Our task is to find the biaxial strain in the (001) plane for which the density of ZrN (rock salt) comes to 7.79 g/cm³, allowing a deviation of 0.02 g/cm³. The calculations are done with PBEsol in the unnamed plane-wave code. Only a fixed set of settings is available for the runs, namely -3, -2, -1 and 0 %.

A first run at 0 % returns 7.41 g/cm³. The result so far is too low. Since stretching a crystal usually lowers its density, the next setting should lie on the side that corrects this, so we ran -1 %, which gave 7.53 g/cm³. A linear estimate from the last two runs puts the target at roughly -3.2 %. The nearest setting available is -3 %, and the run there yields 7.78 g/cm³. This meets the target: at -3 %, the value is 7.78 g/cm³. The search took three runs.

All runs mentioned so far appear below, listed in the order they were made.

```
strain (%),density (g/cm³)
0,7.41
-1,7.53
-3,7.78
```